Among 10 crystals of four elements, we looked for a crystal with a density of 4.4 g/cm³, within 0.1 g/cm³. Each candidate was calculated separately with r2SCAN+rVV10 in the unnamed code. The known mean atomic mass of each candidate is given below.

```
candidate            mean atomic mass (u)
Li2TiWO6 (P4/m)                     34.16
Ca2ZrGeO6 (Amm2)                    34.00
Ti3WMo2Se12 (P-62m)                 81.50
TaSn2SeS5 (Cm)                      73.07
Pb6Te3SeS2 (Pmmm)                  147.42
Sr2LiReO6 (P4/mmm)                  46.44
In2Bi2Te3S3 (Pm)                   112.66
MgHf2ZnO6 (R3)                      54.27
Ba2TaInO6 (P4/mmm)                  66.64
Ti2VWO8 (Cmmm)                      38.21
```

For crystals of four elements, earlier results had shown that the mean atomic mass and the density mostly rose together, with a higher mean atomic mass giving a higher density. We relied on this when choosing.

1. The calculation for the first candidate, TaSn2SeS5, gave 5.2 g/cm³.
2. The result was above the target, and we moved to a lower mean atomic mass with Sr2LiReO6 (46.44 u), which gave 6.4 g/cm³.
3. With Sr2LiReO6, the result moved away from the target although the rule of thumb suggested otherwise, so the mean atomic mass was not the only factor at work. The search continued. With the result too high, we chose Ca2ZrGeO6, whose mean atomic mass of 34.00 u was lower. Its calculation gave 4.5 g/cm³.

This was the crystal we had been looking for, and the search ended there.